## Selecting one of the crystals of space group P-6m2 that contain nitrogen by its shear modulus

I am looking for a crystal among 12 crystals of space group P-6m2 that contain nitrogen whose shear modulus is 39.28 GPa, give or take 5.00 GPa. Each candidate is calculated separately with SevenNet-l3i5 in SevenNet. The table below lists the formation energy of each candidate from earlier calculations.

```
candidate    formation energy (eV/atom)
CdAgN                            0.5516
HfVN2                           -1.3139
Sc2Co2N3Cl3                     -0.7368
Sc2ZnGeN4                       -0.6821
HfWN2                           -0.7871
TiNb2CN2                        -0.8604
Hf2Ta3NbN6                      -1.3394
Sc2CoGeN4                       -0.6108
Sc2NiGeN4                       -0.5887
Zr2Ta3NbN6                      -1.3113
Ta2Nb2CN3                       -0.7456
Ti2Ta3NbN6                      -1.2940
```

Earlier results for crystals of space group P-6m2 that contain nitrogen show that those with a higher formation energy mostly have a lower shear modulus. This relation guides the choice among the candidates.

Starting with Sc2NiGeN4, I obtain a shear modulus of 24.38 GPa. That is too low, so the next candidate should have a lower formation energy. I chose Ta2Nb2CN3, whose formation energy is -0.7456 eV/atom. It gives 119.70 GPa. The straight line through the last two results meets the target near a formation energy of -0.6132 eV/atom, so I ran Sc2CoGeN4, whose formation energy of -0.6108 eV/atom is the closest left. It gives 35.86 GPa. That is within tolerance of the target, so this is the crystal the search was for.